### Which of the crystals that contain selenium has the wanted minimum direct gap

This section describes a search among 12 crystals that contain selenium for a minimum direct gap of 1.78 eV, allowing 0.08 eV. Candidates are calculated one at a time with G0W0@PBEsol in VASP 6.6.1. The atomic positions and cell shapes had already been relaxed with PBEsol before the present calculations. The mean atomic mass of each candidate is already known and is listed in the table below.

```
candidate     structure  mean atomic mass (u)
MgAlSe2I           P2/m                 67.23
Zn3CdSe4           P3m1                 78.05
MgCd3Se2S2         P3m1                 72.95
FeSeS            Pmn2_1                 55.63
Zn4SeS3            P3m1                 54.58
ZnCdSe2           P-4m2                 83.93
YTlSe2             R-3m                112.81
BaSe2            I4/mmm                 98.42
ZrHfSe4           P-4m2                 97.60
Pb2SeS             R-3m                131.36
BeSe        zinc blende                 43.99
Sn4TeSeS2            Pm                 93.19
```

The search is guided by a trend seen in earlier results for crystals that contain selenium, namely that those with a higher mean atomic mass mostly have a smaller minimum direct gap. Our first calculation is for ZnCdSe2, and the result is 1.53 eV. Too low. Following the rule of thumb, we move to a lower mean atomic mass and calculate Zn3CdSe4 (78.05 u), which gives 1.72 eV. This crystal therefore meets the target of 1.78 eV within the tolerance, and the search ends after two runs.